Among 10 crystals of space group P4mm, a crystal with a formation energy of -2.59 eV/atom ± 0.10 eV/atom is sought. Candidates are calculated one by one with PBEsol in GPAW. Earlier calculations give the following values of the mean nearest-neighbour distance for the candidates.

```json
[
  {"candidate": "SrTiO3", "mean nearest-neighbour distance (Å)": 2.0859},
  {"candidate": "TiTaAlW", "mean nearest-neighbour distance (Å)": 2.7410},
  {"candidate": "WMoSi2Ge2", "mean nearest-neighbour distance (Å)": 2.6231},
  {"candidate": "CdCu", "mean nearest-neighbour distance (Å)": 2.6371},
  {"candidate": "HfPbO3", "mean nearest-neighbour distance (Å)": 2.1394},
  {"candidate": "LiZnFe2As2", "mean nearest-neighbour distance (Å)": 2.3961},
  {"candidate": "Au3Se2", "mean nearest-neighbour distance (Å)": 2.6568},
  {"candidate": "GeSnTeSe", "mean nearest-neighbour distance (Å)": 2.7709},
  {"candidate": "GeSnTeS", "mean nearest-neighbour distance (Å)": 2.6733},
  {"candidate": "Al3CuPtIr", "mean nearest-neighbour distance (Å)": 2.5935}
]
```

Trend for crystals of space group P4mm from earlier results: larger mean nearest-neighbour distance, mostly higher formation energy. The search follows this trend.

Starting with Au3Se2 gives 0.21 eV/atom. Since the result exceeds the target, the search turns to SrTiO3, whose mean nearest-neighbour distance is smaller, at 2.0859 Å. Its result is -3.24 eV/atom. The straight line through the two latest results reaches the target near a mean nearest-neighbour distance of 2.1935 Å. The nearest candidate left is HfPbO3, at 2.1394 Å, which gives -2.55 eV/atom. This meets the target within the tolerance, and the search among the crystals ends here.